Calculations at the PBE level in GPAW 26.7.0 are used here to find, one by one, which of 9 films that contain aluminium has an ionisation energy of 4.99 eV, within 0.10 eV. Each candidate's band gap, taken from earlier calculations, appears in the following table.

| candidate | crystal structure | film | band gap (eV) |
|---|---|---|---|
| KAlMo2O8(10-10) | P-3m1 | 9.7 Å | 0.587 |
| VAlO4(100) | I-4m2 | 5.5 Å | 0.805 |
| AlInS3(10-10) | R-3 | 3.7 Å | 1.919 |
| Al2InAs2P(100) | Imm2 | 6.1 Å | 0.450 |
| AlB2AsP2(11-20) | P3m1 | 3.5 Å | 1.523 |
| AlIn2Sb3(100) | I-4m2 | 4.6 Å | 1.049 |
| RbAlF4(100) | P4/mbm | 7.8 Å | 5.858 |
| Al6As5P(10-10) | P31m | 12.1 Å | 1.592 |
| AlGa2SbAs2(010) | Cm | 6.3 Å | 0.242 |

In earlier results for films that contain aluminium, band gap and ionisation energy mostly rise together: a larger band gap goes with a higher ionisation energy. This guides the choice. A first calculation on AlB2AsP2(11-20) yields 5.64 eV. Too high. Next is Al2InAs2P(100), whose band gap of 0.450 eV is smaller, with a result of 5.29 eV. Since the result is too high, AlGa2SbAs2(010) is chosen next for its smaller band gap of 0.242 eV, and it gives 4.97 eV. Here the result is within the tolerance around the target 4.99 eV, so this is the crystal sought.